Which of 13 crystals that contain vanadium has a maximum zone-centre phonon frequency without LO shift of 187.1 cm⁻¹, within 20.0 cm⁻¹? To find out, we calculate the maximum zone-centre phonon frequency without LO shift with SevenNet-0 in SevenNet 0.13.0, one candidate at a time. The table below collects the mean nearest-neighbour distance of each candidate, taken from earlier calculations.

```
candidate	structure	mean nearest-neighbour distance (Å)
TiV2MoO8	Cmmm	1.96
VW2Si6	Fmmm	2.59
V6SnPb	Pm-3	2.55
VWC2	P-6m2	2.15
V3W	Fm-3m	2.64
HfVMoC2	R3m	2.13
HfTaVN3	P-6	2.12
NbVC	P2_1/m	2.08
V2Mo	P6_3/mmc	2.57
VN	zinc blende	1.92
HfTaVC2	R3m	2.16
HfVO4	I4_1md	1.96
VIn2CS	P-6m2	2.42
```

The choice is guided by a pattern seen earlier in crystals that contain vanadium. Those whose mean nearest-neighbour distance is larger mostly have a lower maximum zone-centre phonon frequency without LO shift. Our first calculation, for VW2Si6, gives 371.6 cm⁻¹. The result is above the target, so we turn to a crystal with a larger mean nearest-neighbour distance, namely V3W (2.64 Å), which gives 187.8 cm⁻¹. This is the crystal we were looking for.